Using CP2K with LDA, we search for the biaxial strain in the (0001) plane at which the volume per atom of AlIn4Sb3P2 (R3m) equals 29.6 Å³ to within 0.1 Å³. The settings open to us are limited to 0, +0.75, +1.5 and +2.25 %, so only these can be considered.

At +0.75 %, the first calculation yields 29.3 Å³. We know that stretching a crystal usually gives it more volume. With the current value too low, this points to +2.25 % as the next setting, and the run there gives 29.9 Å³. A linear estimate from the last two runs points to about +1.50 %. The nearest setting we can use is +1.5 %, and it gives 29.6 Å³. This value is close enough to the target, so the search is finished.